# Finding a crystal with a target change in volume per atom among magnesium-doped crystals that contain oxygen

Among 12 magnesium-doped crystals that contain oxygen, I looked for one with a change in volume per atom of -3.2 % (within 0.2 %), calculating candidates one by one with PBEsol in the unnamed plane-wave code. The table below gives the distance to the site's neighbours of the candidates, taken from earlier calculations.

```json
[
  {"candidate": "KNaLi6Pb2O8", "crystal structure": "P1", "defect": "Mg-doped, cell of 36 atoms", "mean distance to neighbours (Å)": 1.9541},
  {"candidate": "ZnCdO2", "crystal structure": "P-4m2", "defect": "Mg-doped, cell of 32 atoms", "mean distance to neighbours (Å)": 1.9838},
  {"candidate": "Na4TiP2O9", "crystal structure": "Cmme", "defect": "Mg-doped, cell of 32 atoms", "mean distance to neighbours (Å)": 2.1064},
  {"candidate": "YAlO3", "crystal structure": "R32", "defect": "Mg-doped, cell of 40 atoms", "mean distance to neighbours (Å)": 2.1402},
  {"candidate": "LuAlGa2O6", "crystal structure": "R3", "defect": "Mg-doped, cell of 40 atoms", "mean distance to neighbours (Å)": 2.0601},
  {"candidate": "LiGeBO4", "crystal structure": "I-4", "defect": "Mg-doped, −1.2% biaxial strain in the (001) plane, cell of 56 atoms", "mean distance to neighbours (Å)": 1.9771},
  {"candidate": "TiO2", "crystal structure": "I4_1/amd", "defect": "Mg-doped, cell of 30 atoms", "mean distance to neighbours (Å)": 2.0501},
  {"candidate": "Na3AgO2", "crystal structure": "Ibam", "defect": "Mg-doped, cell of 24 atoms", "mean distance to neighbours (Å)": 2.0843},
  {"candidate": "Ba2LaSbO6", "crystal structure": "R-3", "defect": "Mg-doped, cell of 40 atoms", "mean distance to neighbours (Å)": 2.2002},
  {"candidate": "Ca3NbO4", "crystal structure": "Pm-3m", "defect": "Mg-doped, cell of 32 atoms", "mean distance to neighbours (Å)": 2.1816},
  {"candidate": "SiO2", "crystal structure": "P3_221", "defect": "Mg-doped, cell of 27 atoms", "mean distance to neighbours (Å)": 1.9136},
  {"candidate": "LiO", "crystal structure": "P6_3/mmc", "defect": "Mg-doped, cell of 32 atoms", "mean distance to neighbours (Å)": 2.0101}
]
```

For magnesium-doped crystals that contain oxygen, previous results indicate that the distance to the site's neighbours and the change in volume per atom tend to move in opposite directions: where the distance to the site's neighbours is larger, the change in volume per atom is mostly smaller. This informs the order of candidates. The calculation for Mg-doped LiO, the first candidate, gives 2.5 %. Since the result is above the target, I chose a crystal with a larger distance to the site's neighbours, namely Mg-doped Ca3NbO4 (2.1816 Å), which gave -1.8 %. That is too high, so the next candidate should have a larger distance to the site's neighbours: Mg-doped Ba2LaSbO6, at 2.2002 Å. It gave -3.1 %. With this result, the crystal sought has been found, after three runs.